The aim was a minimum optical phonon frequency of 126.8 cm⁻¹ for ScZnAlO4 (R3m), within 0.5 cm⁻¹, by varying the biaxial strain in the (0001) plane. Calculations used rigid-ion Morse in LAMMPS 22 Jul 2025. Only -3, -2, -1 and 0 % are available as settings for the runs.

The first run, at 0 %, gives 129.8 cm⁻¹. Since the first run used an extreme setting and came out too high, the search could only continue in one direction. −2 % was next and gave 123.5 cm⁻¹. A straight line through the last two runs reaches the target at about −1.0 %. The nearest available setting is −1 %, which gives 126.8 cm⁻¹. The target was 126.8 cm⁻¹, and this result is within the tolerance. The search ended after three runs.